This search targets a minimum direct gap of 1.656 eV, within 0.009 eV, for Cd2Bi2S4IBr (Cm), varying the biaxial strain in the (001) plane. All runs use PBEsol in VASP 6.6.1. Calculations are available only at the following settings: 0, +1.2, +2.4 and +3.6 %.

The search starts at 0 %, with a result of 1.731 eV.

The first run used the extreme setting at one end of the available range, and its value was already too high. Only settings on one side of it could therefore bring the value down, and the next run used +1.2 %, which gave 1.660 eV. This is within the tolerance, and the search was stopped after two runs.